**Locating the pressure at which TiNbV2O8 (Pmmm) attains a given lattice parameter a**

For TiNbV2O8 (Pmmm), the question is which pressure brings the lattice parameter a to 2.87 Å, within 0.01 Å. This is answered by calculations with PBEsol in Quantum ESPRESSO 7.5. Runs are limited to 0, 5, 10 and 20 GPa, and no intermediate settings are available.

Starting at 5 GPa, we obtain 2.91 Å. So far the value is too high. It is known that pressure usually shortens the lattice parameters. The search therefore moves to 20 GPa, which gives 2.87 Å. With this, the target of 2.87 Å is met within the tolerance, and the search stops here.